Calculations with PBE in the unnamed code seek the share of N replaced by C at which the lattice parameter c of YSc2Al2InN6 (P1) equals 6.049 Å, within 0.010 Å. Calculations are available only at 0, 5.56, 8.33 and 16.67 %.

A first calculation at 5.56 % yields 6.102 Å. This is too high. One run does not show which way to go. A second run is made at 8.33 %. It gives 6.124 Å.

The last step went the wrong way. The next run is at 0 %, on the other side. It gives 6.053 Å. This is within the tolerance, and the search ended.